Among 9 crystals with the zinc-blende structure, which one has an effective hole mass close to 0.49 mₑ? We accept anything within 0.01 mₑ. Each run is a GLLB-SC calculation in GPAW. One point on the geometry. The structures come from an earlier relaxation with PBEsol.

The table below lists the band gap for each candidate. These values come from earlier calculations.

\begin{tabular}{lr}
\hline
candidate & band gap (eV) \\
\hline
ZnSe & 2.363 \\
AlP & 2.767 \\
CdS & 2.359 \\
CdTe & 1.457 \\
BeS & 4.915 \\
BP & 1.810 \\
GeC & 2.657 \\
BeTe & 3.069 \\
ZnS & 3.745 \\
\hline
\end{tabular}

Earlier results for crystals with the zinc-blende structure show a trend. Those with a larger band gap mostly have a larger effective hole mass. We use this to guide the choice.

Take BP first. It gives 0.28 mₑ. That is too low. So we want a crystal whose band gap is larger. We take ZnS, with a band gap of 3.745 eV. It gives 0.41 mₑ. The value is below the target. Next comes a crystal with a larger band gap: BeS, at 4.915 eV. Its result is 0.49 mₑ. That is close enough to the target. This crystal is the one, and it took three runs to find.